Finding a crystal with a chosen formation energy among crystals of space group P4/mmm

I look for a formation energy of -1.1102 eV/atom, within 0.0500 eV/atom, among 10 crystals of space group P4/mmm. Each candidate is calculated separately with PBEsol in the unnamed code. The mean nearest-neighbour distance of every candidate is already known from earlier calculations. I list them here.

```
candidate,mean nearest-neighbour distance (Å)
HfMoSi4,2.63
MnFeCo6,2.42
NiW,2.63
Al2CoRu,2.51
MgTi,2.88
In2Cu,2.72
NbWMo2,2.74
Zn3CdO4,2.09
CsFeBr4,2.72
Ru2SnPb3O9,2.13
```

I rely on a trend seen in earlier results for crystals of space group P4/mmm: a larger mean nearest-neighbour distance usually means a higher formation energy. The first calculation, for CsFeBr4, gives -0.9767 eV/atom. Too high. Moving to a smaller mean nearest-neighbour distance, the next choice is HfMoSi4 (2.63 Å), which yields -0.5225 eV/atom. The result for HfMoSi4 moved away from the target, against the rule of thumb. So the mean nearest-neighbour distance is not all that counts. I continue. With the result too high, the next pick was MnFeCo6, whose mean nearest-neighbour distance was smaller at 2.42 Å. It gave 0.0537 eV/atom. MnFeCo6 went the wrong way, contrary to the rule of thumb. The mean nearest-neighbour distance does not decide everything. The search goes on. To bring the value down, Zn3CdO4 with a smaller mean nearest-neighbour distance (2.09 Å) is calculated next: -1.2240 eV/atom. The last two results, joined by a straight line, point to a mean nearest-neighbour distance of about 2.12 Å. I pick Ru2SnPb3O9, at 2.13 Å, and get -1.1087 eV/atom. That matches -1.1102 eV/atom, so the search ends here.